## Screening crystals that contain scandium for a wanted linear thermal expansion coefficient at 300 K

We look among 12 crystals that contain scandium for a linear thermal expansion coefficient at 300 K of 11.2 ×10⁻⁶/K within 0.4 ×10⁻⁶/K, calculating one candidate after another with PBEsol in VASP.

From earlier calculations, the candidates have the following shear moduli.

| candidate | structure | shear modulus (GPa) |
|---|---|---|
| NaScO2 | R-3m | 75.4 |
| Y2ScGaN4 | R-3m | 86.2 |
| ScGaAg2 | Heusler | 21.3 |
| ScCuS2 | P3m1 | 40.6 |
| Sc3InN4 | Pm-3m | 139.8 |
| YScSb2 | P4/mmm | 37.4 |
| ScB2 | P6/mmm | 202.3 |
| ScAlAu2 | Heusler | 25.7 |
| Sc3PbC | Pm-3m | 82.9 |
| Sc2TiB6 | R-3m | 225.0 |
| ScHf3B8 | P6/mmm | 253.7 |
| ScAsO4 | I4_1/amd | 72.0 |

Guide: for crystals that contain scandium, earlier results show a smaller linear thermal expansion coefficient at 300 K mostly where the shear modulus is higher.

Start with Y2ScGaN4: 10.7 ×10⁻⁶/K.

Too low, hence ScAsO4, with shear modulus 72.0 GPa, which is lower. It gives 4.6 ×10⁻⁶/K.

ScAsO4 contradicts the rule of thumb, moving away from the target. The shear modulus is not all that counts, and the search goes on. To raise the result, the search moves to a lower shear modulus, choosing ScGaAg2 (21.3 GPa). Its result is 18.5 ×10⁻⁶/K.

Linear estimate from the last two results: shear modulus about 47.9 GPa. Closest remaining: ScCuS2 at 40.6 GPa, result 11.4 ×10⁻⁶/K.

The result meets 11.2 ×10⁻⁶/K within the tolerance, and this crystal is the one looked for.